# Target lattice parameter c for K3NaCrCl6 (R-3m): search over the pressure

Sought is the pressure at which K3NaCrCl6 (R-3m) has a lattice parameter c of 6.2815 Å (within 0.0400 Å). Calculations with r2SCAN in VASP are used for this. The runs are restricted to 0, 2, 4 and 8 GPa.

First, 0 GPa is tried. This gives 6.7862 Å.

It is known that pressure usually shortens the lattice parameters. With the current value too high, the search was therefore moved to 2 GPa, which gave 6.5594 Å.

A straight line through the last two runs reaches the target at about 4.5 GPa. The nearest available setting, 4 GPa, gives 6.3949 Å.

The value moved toward the target without reaching it. Going further, to 8 GPa, gives 6.1772 Å.

No available setting gives a result within the tolerance. The target of 6.2815 Å lies between the results for the neighbouring settings 4 GPa and 8 GPa, but neither result is close enough. The closest is 8 GPa, with 6.1772 Å. A straight line between the two results reaches 6.2815 Å at about 6.1 GPa.

The runs described in this section are listed below in chronological order.

```
pressure (GPa)   c (Å)
0               6.7862
2               6.5594
4               6.3949
8               6.1772
```